### Finding the pressure that gives ZrTi2SnO8 (Pmm2) a chosen volume per atom

For ZrTi2SnO8 (Pmm2) I look for the pressure at which the volume per atom comes to 10.31 Å³, within 0.02 Å³, using PBEsol calculations in VASP 6.6.1. The runs I have available cover 0, 3, 6 and 9 GPa and nothing in between.

To start, I take 0 GPa and get 10.49 Å³.

The current result is too high. I use the fact that pressure lowers the volume per atom, so 3 GPa is the natural next step. It gives 10.31 Å³.

This is close enough to the target of 10.31 Å³, and the search ends after two runs.